**Finding a crystal with a given volume per atom among crystals of space group P4/mmm that contain selenium**

There are 9 crystals of space group P4/mmm that contain selenium to choose from. The aim is a volume per atom of 21.86 Å³, within 0.30 Å³. Candidates are calculated one after the other with PBE in GPAW. The mean atomic mass requires no new calculation. The table shows it for every candidate.

| candidate | mean atomic mass (u) |
|---|---|
| MoSeO6 | 33.86 |
| TeSeO2 | 59.64 |
| HfVSe4 | 90.89 |
| Hf2H4SeS | 59.01 |
| TiPbSeO2 | 73.21 |
| Zn2Ge2Te3Se | 92.22 |
| ZnPbSeS | 95.90 |
| TlBiTeSe | 154.98 |
| TlBiSeO | 127.08 |

We draw on earlier results for crystals of space group P4/mmm that contain selenium. In these, a higher mean atomic mass usually comes with a larger volume per atom. The search is guided accordingly. First, TlBiSeO is calculated. Its volume per atom is 24.14 Å³. Too high. We move to a lower mean atomic mass and select ZnPbSeS, with 95.90 u. There the value is 23.59 Å³. The result lies above the target. We therefore turn to a crystal with a lower mean atomic mass: HfVSe4, at 90.89 u. Its value is 21.95 Å³. With this result the target is met. The search ends here.